## Finding the pressure that gives Al3B5As8 (Pm) its wanted volume per atom

At which pressure does the volume per atom of Al3B5As8 (Pm) reach 15.62 Å³, within 0.05 Å³? Calculations with PBE+D3(BJ) in the unnamed code answer this. The available runs use 0, 1.5, 3 and 6 GPa, and nothing lies in between.

We start at 0 GPa and obtain 16.19 Å³.

The current result is too high. Since pressure lowers the volume per atom, the next run moves to 3 GPa, which gives 15.61 Å³. With this value inside the tolerance, no further run is needed.